The target is a volume per atom of 13.087 Å³ for KNbO3 (cubic perovskite), within 0.020 Å³, and the variable to adjust is the biaxial strain in the (001) plane. Each run was a calculation with PBEsol in GPAW. The calculations were limited to the settings 0, +0.75, +1.5 and +2.25 %. Any answer therefore refers to one of these values rather than to a point in between.

At 0 %, the first calculation gives 12.605 Å³.

It is known that stretching a crystal usually gives it more volume. As the result up to this point was too low, this pointed towards +1.5 %, which gave 12.917 Å³.

The last two runs, joined by a straight line, point to about +2.32 %. At +2.25 %, the closest setting to that, the value is 13.075 Å³.

With 13.075 Å³ at +2.25 %, the target is met, and three runs were needed altogether.